At which biaxial strain in the (0001) plane does the mean nearest-neighbour distance of Pb2TeSe (R-3m) reach 3.157 Å, within 0.001 Å? Calculations with PBE in VASP are used to answer this question. Within this study, a crystal can be computed at -1, -0.5, 0, +0.5 and +1 % only.

The first run, at +1 %, gives 3.174 Å.

It is well established that stretching a crystal usually moves its atoms apart. As the current result was too high, the setting +0.5 % was the sensible next choice, and it returned 3.168 Å.

A linear estimate from the two most recent results points to roughly -0.42 %. The closest setting that can be used is -0.5 %, and it yields 3.157 Å.

That is close enough to the target of 3.157 Å, so the search stops after three runs.